For TaCoIrRu (Pmmm), the strain along [100] under uniaxial stress is sought that gives a transverse strain of 0.655 %, with a tolerance of 0.060 %. All runs use r2SCAN in GPAW 26.7.0. No setting other than -1.6, -0.8, +0.8 and +1.6 % can be used in the runs.

Starting at -0.8 %, the calculation yields 0.308 %.

At this stage the result is too low, and a crystal that is stretched in one direction usually shrinks across it. Setting -1.6 % is therefore run next. It gives 0.625 %. That lies within the tolerance, and no further runs are needed.